We need the thickness of a film with (110) faces that brings the density of states near the Fermi level of Li3Cd (Fm-3m) to 0.582 states/eV per atom, within 0.005 states/eV per atom. Runs are made with PBE in VASP 6.6.1. All geometries come from a prior relaxation with PBEsol. The calculations cover 7, 9.3, 11.6 and 13.9 Å. No other settings are available.

Run 1 at 9.3 Å gives 0.557 states/eV per atom. The result falls short. A second setting is needed to see the slope. At 13.9 Å we get 0.485 states/eV per atom.

That step moved away from the target. A run on the other side, at 7 Å, gives 0.580 states/eV per atom. That meets the target of 0.582 states/eV per atom within the tolerance. No further runs are needed.